At which share of W replaced by Nb does the lattice parameter a of W3Mo2 (Fmmm) reach 3.172 Å, within 0.001 Å? We answer this with r2SCAN calculations in the unnamed plane-wave code. Only the settings 0, 4.76, 8.33 and 16.67 % can be computed, and the search is restricted to them.

We start at 8.33 % and obtain 3.166 Å. The result falls short of the target. To find the direction, we run at 16.67 % and obtain 3.172 Å. This is within the tolerance, so the search stops here.